The question is which of 11 crystals of four elements has an elastic constant C33 of 116.3 GPa, within 20.0 GPa. We calculate the elastic constant C33 with PET-OMat-S in UPET, one candidate at a time. We start from the volume per atom of each candidate, which earlier calculations provide:

| candidate | structure | volume per atom (Å³) |
|---|---|---|
| AlGa6As4N3 | R3m | 18.2 |
| CdSnSbN | P3m1 | 25.7 |
| Zn2SnSbP | P4mm | 25.1 |
| V2CuAuTe4 | P-6m2 | 27.8 |
| Ni3Pt2Si3Ge2 | P3m1 | 15.5 |
| ZrHf2WN4 | P-3m1 | 11.8 |
| Mg2Cd3TeS4 | I-4m2 | 26.7 |
| Ga4InSb3N2 | R3m | 23.1 |
| HfTi4CN4 | R3m | 10.2 |
| AlInAu2O4 | R-3m | 13.3 |
| TiTaNbC3 | I4mm | 11.0 |

Earlier results for crystals of four elements show that those with a larger volume per atom mostly have a lower elastic constant C33. We use this to guide the choice of candidates.

For the first candidate, AlInAu2O4, the result is 375.6 GPa.

Since the value is too high, we picked Ga4InSb3N2, which has a larger volume per atom of 23.1 Å³. The result is 106.3 GPa.

The result lies close enough to 116.3 GPa, which makes this crystal the one we wanted. The search ended after two runs.